**Matching a target ionisation energy within films with (001) faces**

Which of 14 films with (001) faces has an ionisation energy of 5.392 eV, within 0.200 eV? Ionisation energy is calculated one candidate at a time with r2SCAN in the unnamed code.

From earlier calculations, the candidates have the following band gaps.

```
candidate      crystal structure    film  band gap (eV)
LaYO3(001)                  C2/m  17.2 Å           4.03
CdSb(001)                   Pbca   8.7 Å           0.98
Li4HN(001)                I4_1/a  12.3 Å           1.26
ScVO4(001)                I4_1/a   5.3 Å           3.34
ZnSnO3(001)                 C2/m   5.9 Å           2.49
Pb2TeSe(001)                C2/m   7.3 Å           0.49
AgIO4(001)                I4_1/a   8.8 Å           0.82
BaTiS4(001)                 C2/c  11.1 Å           1.55
Zr3HfO8(001)                Immm   6.9 Å           4.29
GaBiO3(001)                 Pcca  19.8 Å           2.34
In2WO6(001)             P4_2/mnm   9.6 Å           2.05
RbF(001)               rock salt  17.2 Å           5.71
Li9Bi2Sb(001)               Immm  14.0 Å           1.16
MgTe(001)              rock salt  17.9 Å           1.11
```

Earlier results for films with (001) faces show that those with a larger band gap mostly have a higher ionisation energy. This guides the choice.

CdSb(001) first: 4.660 eV. That is too low, so the next candidate has a larger band gap: BaTiS4(001), with 1.55 eV. It gives 5.449 eV. It is within tolerance, so this is the crystal sought.